Sought among 8 crystals of two elements: a maximum zone-centre phonon frequency without LO shift of 265.7 cm⁻¹, within 10.0 cm⁻¹. Candidates are calculated one at a time with PBE+D4 in VASP. Each candidate's bulk modulus is already known from earlier calculations:

| candidate | bulk modulus (GPa) |
|---|---|
| MgCl2 (CdI2 type) | 21 |
| HgTe (zinc blende) | 40 |
| MgBr2 (CdI2 type) | 19 |
| InP (zinc blende) | 66 |
| AlP (zinc blende) | 89 |
| GaAs (wurtzite) | 70 |
| MgI2 (CdI2 type) | 18 |
| CsBr (rock salt) | 12 |

Among crystals of two elements, those with a higher bulk modulus have mostly had a higher maximum zone-centre phonon frequency without LO shift in earlier results, which guides the search.

Starting with HgTe: maximum zone-centre phonon frequency without LO shift 108.3 cm⁻¹.

Below the target, so a higher bulk modulus is tried next. GaAs, at 70 GPa, gives 267.2 cm⁻¹.

This crystal is the one looked for, and the search ends here.